# GaSb3Te2Se4 (single layer): the biaxial strain in its plane required for a given minimum direct gap

It was to be found at which biaxial strain in its plane the minimum direct gap of GaSb3Te2Se4 (single layer) comes to 0.600 eV, within 0.006 eV. For this, calculations were run with PBEsol in SIESTA. Structural relaxation had been carried out beforehand with PBE. Calculations are restricted to the settings -0.5, 0, +0.5 and +1 %, and no others can be run.

A first run was made at +0.5 % and gave 0.518 eV.

Too low a value was obtained, and one run does not show which way to go. A second run at -0.5 % gave 0.599 eV. This agrees with the target of 0.600 eV within the tolerance. In total, two runs were made.